The question here is at which biaxial strain in the (0001) plane the band gap of MgZnO2 (R-3m) reaches 2.52 eV, within 0.01 eV. It is answered with PBE calculations in FLEUR MaX-R8.1. For this question the available runs cover -1.5, -0.75, 0, +0.75 and +1.5 % only.

Starting at +0.75 %, the calculation gives 2.37 eV.
The result is below what is sought. To learn which way the setting should change, a second calculation is done at −0.75 %, which gives 2.47 eV.
Taking a straight line through the previous two runs, the target falls at about −1.50 %, and the closest setting that can be used, −1.5 %, produces 2.52 eV.
The value is close enough to the target of 2.52 eV, which ends the search after three runs.